The task is to find which of 12 crystals that contain nickel has a maximum zone-centre phonon frequency without LO shift of 203 cm⁻¹, within 4 cm⁻¹. We shall calculate the maximum zone-centre phonon frequency without LO shift with PET-OMat-S in UPET, taking one candidate after another.

The table below lists the mean nearest-neighbour distance of each candidate, taken from earlier calculations.

| candidate | structure | mean nearest-neighbour distance (Å) |
|---|---|---|
| CoNi2Pd | F-43m | 2.512 |
| FeNiGe2 | Pmc2_1 | 2.353 |
| MnNi2 | I4/mmm | 2.501 |
| NiCuAgPt | Pmmm | 2.624 |
| NbAlCoNi | Pmmm | 2.574 |
| FeCo2Ni | P4/mmm | 2.493 |
| NiAgRu2 | I4/mmm | 2.617 |
| NiAg3 | P4/mmm | 2.727 |
| NiCuRhRu | F-43m | 2.561 |
| TiNi2Cu | Heusler | 2.509 |
| NiPd3Pt2Si3 | Pm | 2.418 |
| MnNiTeSe | P3m1 | 2.617 |

In earlier results for crystals that contain nickel, the mean nearest-neighbour distance and the maximum zone-centre phonon frequency without LO shift mostly move in opposite directions, with a larger mean nearest-neighbour distance going with a lower maximum zone-centre phonon frequency without LO shift. This tells us which candidate to pick.

We begin with FeNiGe2, which gives a maximum zone-centre phonon frequency without LO shift of 299 cm⁻¹. Since the value is too high, we look for a larger mean nearest-neighbour distance. CoNi2Pd has 2.512 Å, and its result is 226 cm⁻¹. Using a linear estimate from the last two results, the target should lie at a mean nearest-neighbour distance of about 2.562 Å. The nearest candidate left is NiCuRhRu, at 2.561 Å, which gives 215 cm⁻¹. The result is above the target, so the next candidate should have a larger mean nearest-neighbour distance. We choose NbAlCoNi, with 2.574 Å, and get 294 cm⁻¹. This time the rule of thumb fails: NbAlCoNi is further from the target than before. So mean nearest-neighbour distance is not all that counts, and we keep going. We are above the target, so we go to NiAg3, whose mean nearest-neighbour distance is larger at 2.727 Å. This gives 204 cm⁻¹. The result is near enough to 203 cm⁻¹, and this crystal is the one we wanted.